I want to find the pressure at which Ni2AsP (C2/m) has a volume per atom of 12.597 Å³, within 0.030 Å³. For this I use PBEsol in GPAW. Keep in mind that the only settings I am able to compute are 0, 2, 4, 6 and 8 GPa.

I begin at 4 GPa, which gives 12.738 Å³. The current result is too high. I use the fact that pressure lowers the volume per atom, so 8 GPa is the natural next step. It gives 12.479 Å³. The linear estimate from the last two runs is about 6.2 GPa. The nearest setting I can use is 6 GPa, and there I obtain 12.604 Å³. This is close enough to the target of 12.597 Å³, and the search ends after three runs.